**Setting the lattice parameter a of GaAlN2 (Pmn2_1) by varying the pressure**

We seek the pressure at which GaAlN2 (Pmn2_1) has a lattice parameter a of 3.1253 Å. A deviation of 0.0020 Å is accepted. The lattice parameter a is calculated with SevenNet-l3i5+D3(BJ), using SevenNet. Calculations are available only at the following settings: 0, 2, 4 and 6 GPa.

The first setting is 0 GPa. It gives 3.1470 Å. The current value is too high. We recall that pressure usually shortens the lattice parameters. This points to 4 GPa as the next setting, and the calculation gives 3.1265 Å. This is within the tolerance. No further run is needed.